Crystals that contain gallium: a search by minimum direct gap

Task: among 10 crystals that contain gallium, find one with a minimum direct gap of 0.75 eV, within 0.08 eV. Each candidate is calculated in turn with WC in GPAW. The structures come from an earlier relaxation with r2SCAN.

The mean atomic mass of each candidate is already known:

```json
[
  {"candidate": "Ga5AsP4", "structure": "Cm", "mean atomic mass (u)": 55},
  {"candidate": "GaInAg2S4", "structure": "I-42m", "mean atomic mass (u)": 66},
  {"candidate": "AlGa5N6", "structure": "R3", "mean atomic mass (u)": 38},
  {"candidate": "Ga2InAsP2", "structure": "I-4m2", "mean atomic mass (u)": 65},
  {"candidate": "Al2GaP3", "structure": "I-4m2", "mean atomic mass (u)": 36},
  {"candidate": "LuGaIn2O6", "structure": "P-6m2", "mean atomic mass (u)": 57},
  {"candidate": "Al2GaAs3", "structure": "I-4m2", "mean atomic mass (u)": 58},
  {"candidate": "ScAl2GaO6", "structure": "R3", "mean atomic mass (u)": 26},
  {"candidate": "Ga2InAs2P", "structure": "Imm2", "mean atomic mass (u)": 73},
  {"candidate": "TaGaPt", "structure": "half-Heusler", "mean atomic mass (u)": 149}
]
```

For crystals that contain gallium, those with a higher mean atomic mass mostly have a smaller minimum direct gap. This guides the choice.

We begin with Ga2InAs2P and get 0.40 eV. The result is below the target. We pick a crystal with a lower mean atomic mass. This is Ga2InAsP2, at 65 u. It gives 0.66 eV. This is too low, so we need a lower mean atomic mass. Al2GaAs3 has 58 u. Its result is 1.23 eV. Step back over the results. The rule and the values so far bound the mean atomic mass from 58 u to 65 u. No untried candidate fits inside these bounds. Best value reached: 0.66 eV, for Ga2InAsP2. Runs made in total: three runs.